Among 8 crystals of space group I4/mmm that contain aluminium, we look for an elastic constant C33 of 68 GPa with a tolerance of 3 GPa. The elastic constant C33 of each candidate is calculated with EAM in LAMMPS, one at a time. Before choosing, we collect what is already known. Earlier calculations provide the mean nearest-neighbour distance for each candidate:

| candidate | mean nearest-neighbour distance (Å) |
|---|---|
| Al2CoNi | 2.457 |
| AlAg8 | 2.882 |
| Al4Pt | 2.791 |
| ZrAl3 | 2.919 |
| AlCu8 | 2.551 |
| Al4CoNi2Pt | 2.599 |
| Al3Ag | 2.868 |
| AlPd7 | 2.750 |

Earlier results for crystals of space group I4/mmm that contain aluminium show that those with a larger mean nearest-neighbour distance mostly have a lower elastic constant C33. This rule guides the choice of the next candidate.

The first candidate is Al4CoNi2Pt. Its elastic constant C33 comes out as 175 GPa.

To lower the result, we choose a larger mean nearest-neighbour distance. The candidate AlAg8 (2.882 Å) gives 122 GPa.

The result is above the target. The next choice is a crystal with a larger mean nearest-neighbour distance: ZrAl3, at 2.919 Å. It gives 67 GPa.

The target is met by ZrAl3, with 67 GPa.